Which biaxial strain in the (110) plane gives ZnSiAs2 (I-42d) a volume per atom of 20.52 Å³, within 0.06 Å³, is the question here, and calculations with PBEsol in GPAW 26.7.0 settle it. We restrict the runs to -3.6, -2.4, -1.2 and 0 %, and no intermediate settings are computed.

The first run, at −1.2 %, gives 21.02 Å³. The value so far is too high. Since stretching a crystal usually gives it more volume, the search moves to −3.6 %, which gives 20.37 Å³. Since the runs at −3.6 % and −1.2 % bracket the target, we try −2.4 %, which lies between them, and obtain 20.69 Å³. The neighbouring settings −3.6 % and −2.4 % give results on either side of 20.52 Å³, but neither falls within the tolerance. The closer of the two is −3.6 %, with 20.37 Å³. A straight line between the two results reaches the target at about −3.0 %.